A series of LDA calculations with VASP was used to identify the pressure at which the minimum direct gap of ZnPb2F6 (I4/mmm) comes to 4.014 eV, within 0.020 eV. All structures used here were relaxed beforehand with rVV10. Calculations are available only at the following settings: 0, 2.5, 5 and 7.5 GPa.

The first setting, 7.5 GPa, gives a value of 4.217 eV. A value above the target at the limiting setting restricted the search to the settings on the opposite side. Accordingly, 5 GPa was chosen for the second run, and it gave 4.139 eV. A straight line through the last two runs reaches the target at about 1.0 GPa. The nearest available setting, 0 GPa, gives 3.966 eV. A linear estimate from the last two results places the target near 1.4 GPa. At the closest available setting, 2.5 GPa, we obtain 4.056 eV. Neither 0 GPa nor 2.5 GPa, although adjacent and bracketing the target of 4.014 eV, yields a result within the tolerance. The closest is obtained with 2.5 GPa, at 4.056 eV. A linear estimate between the two results gives about 1.3 GPa for the point at which the target would be met.